Which pressure gives TaNbCo5Ru (Pmm2) a lattice parameter b of 3.662 Å, within 0.002 Å? To find out, we ran PET-MAD-S 1.6 calculations in UPET at several settings. We were able to run the calculations at 0, 2.5, 5 and 7.5 GPa, and at no other settings.

We begin at 7.5 GPa, which yields 3.637 Å. With the value too low, the choice of the next setting follows from the fact that pressure usually shortens the lattice parameters. Accordingly, 2.5 GPa is tried next, and it yields 3.661 Å. The result is close enough to the target of 3.662 Å, and the search stops after two runs.